Our target is a lattice parameter c of 15.7758 Å for Cu2AsCl (P-6m2), with a tolerance of 0.0700 Å. The setting we vary is the pressure, and each run uses PBE+D3(BJ) in VASP 6.6.1. Runs are limited to 0, 2, 4, 6 and 8 GPa, and no other setting can be chosen.

A first run at 0 GPa yields 16.3243 Å. So far the result is too high, and pressure usually shortens the lattice parameters. The search therefore moves to 4 GPa, on the side that corrects this, and obtains 15.4331 Å. The linear estimate from the last two runs is about 2.5 GPa, so the next run is at 2 GPa, the nearest available setting. It gives 15.7769 Å. The result is within the tolerance, which ends the search.